# Finding the biaxial strain in the (001) plane that gives WMoN2 (Pnnm) a chosen in-plane stress

Using PBE in VASP, we look for the biaxial strain in the (001) plane that brings the in-plane stress of WMoN2 (Pnnm) to 4.948 GPa, with a tolerance of 1.000 GPa. The available settings are limited to -1.6, -0.8, +0.8 and +1.6 %.

The first calculation is done at -0.8 %. It comes out at -5.836 GPa. Our current value is too low, and more stretching needs more tensile stress. The search therefore moves to +0.8 %, which gives 5.619 GPa. This lies within the tolerance around the target of 4.948 GPa, and the search stops after two runs. An interpolation between the runs puts exactly 4.948 GPa at about +0.706 %.